We have 12 crystals that contain sulfur and want the one with a minimum direct gap of 0.8 eV, allowing 0.1 eV. The minimum direct gap is calculated with LAK in VASP for one candidate at a time. All calculations start from structures relaxed beforehand with PBEsol. We already know the mean atomic mass of all candidates. They are listed below.

| candidate | structure | mean atomic mass (u) |
|---|---|---|
| Pb6Te2Se3S | Pm | 147.3 |
| Pb2TeS | R3m | 143.5 |
| In2Sb2Te3S3 | Cm | 95.2 |
| Ta3VS10 | Pm | 65.3 |
| LiLu4AlS8 | F-43m | 70.7 |
| Zn2CdS3 | I-4m2 | 56.6 |
| Sr6CSN2 | P4/mmm | 59.8 |
| ScZn2CuS4 | I-42m | 45.9 |
| ZnPbSeS | P3m1 | 95.9 |
| Mg2Zn3SeS4 | R3m | 45.2 |
| Pb2TeS5 | C2/c | 87.8 |
| Ag2GeS3 | Cmc2_1 | 64.1 |

Earlier results tell us something useful here: among crystals that contain sulfur, the minimum direct gap is mostly smaller when the mean atomic mass is higher. The choice of candidates follows this trend. For Sr6CSN2, our first candidate, the calculation gives 0.5 eV. The value is too low, so we choose Mg2Zn3SeS4, which has a lower mean atomic mass of 45.2 u. The calculation gives 2.8 eV. The last two results, joined by a straight line, point to a mean atomic mass of about 57.9 u. Among those left, Zn2CdS3 is closest at 56.6 u. It gives 2.7 eV. The search ends here without a hit. The rule that guided it, combined with what we computed, points to a mean atomic mass somewhere from 56.6 u to 59.8 u. There is no untried candidate in that interval, so we stop. For the record, the closest result was the one for Sr6CSN2, at 0.5 eV.